**Which of the crystals of space group P-3m1 has the wanted mean nearest-neighbour distance?**

We have 13 crystals of space group P-3m1. We look for one with a mean nearest-neighbour distance of 2.530 Å, within 0.020 Å. Each candidate is calculated separately with PBEsol, using VASP. Each candidate comes with a known mean atomic mass, shown in the table.

```
candidate    mean atomic mass (u)
Sc5RuN6                        34
Li4ZnFeO4                      21
VCo2N3                         35
Rb2Al2Sb2O7                    45
Sc2BN3                         24
ZrAlMo4N6                      49
Hf3V3Al6C10                    44
Al2InNi3                       57
Cr2Co2SiGe                     54
HfV2N3                         54
Hf8Al4CN3                      99
CuMo2                          85
CrMo2                          81
```

Among crystals of space group P-3m1, a higher mean atomic mass mostly goes with a larger mean nearest-neighbour distance. This is known from earlier results, and it guides our choice. First we calculate VCo2N3. This gives 1.983 Å. This is too low. So we pick a crystal with a higher mean atomic mass: CuMo2, with 85 u. It gives 2.667 Å. By a linear estimate, the target needs a mean atomic mass of about 75 u. The nearest crystal left is CrMo2, with 81 u. Its value is 2.529 Å. The search ends here, since this crystal is the one we looked for.